Which of 11 crystals that contain tin has an effective electron mass of 0.209 mₑ, within 0.020 mₑ? To find out, we calculate the effective electron mass with PBE in ABINIT 10.8.3, one candidate at a time. The atomic positions and cell shapes come from an earlier relaxation with PBEsol. The table below collects the minimum direct gap of each candidate, taken from earlier calculations.

```
candidate	structure	minimum direct gap (eV)
SnO2	C2/c	1.230
SrSnF4	R-3m	3.974
Cs4SnS4	P-43m	2.409
Si7SnC8	P3m1	2.582
Cd5SnSe4S2	P3m1	0.745
HfSiSn2O8	Cmmm	2.222
Si5Sn3	P-43m	0.613
SnO2	I4_1/amd	1.923
BaSnO3	cubic perovskite	1.262
Cs2SnI3Br3	Fmm2	0.324
Ca6SnO8	Fm-3m	3.348
```

Among crystals that contain tin, a larger minimum direct gap has mostly gone together with a larger effective electron mass in earlier results. That helps decide which candidate to try.

Our first calculation, for Ca6SnO8, gives 0.419 mₑ.

The value lies above the target. A crystal with a smaller minimum direct gap should help, so SnO2 (I4_1/amd) (1.923 eV) is next, giving 0.220 mₑ.

This is the crystal we were looking for.